The task: find the pressure at which Co3IrSi3Ge (R3) has a lattice parameter a of 6.43 Å, give or take 0.01 Å. Each trial is a SevenNet-l3i5 calculation run in SevenNet. The available settings are limited to 0, 2.5, 5, 7.5 and 10 GPa.

Our first try is at 2.5 GPa, and it comes out at 6.40 Å.

So far the result is too low. Here it helps that pressure usually shortens the lattice parameters. Following that, we move to 0 GPa, which gives 6.43 Å.

The result falls within the tolerance, so the search is finished after two runs.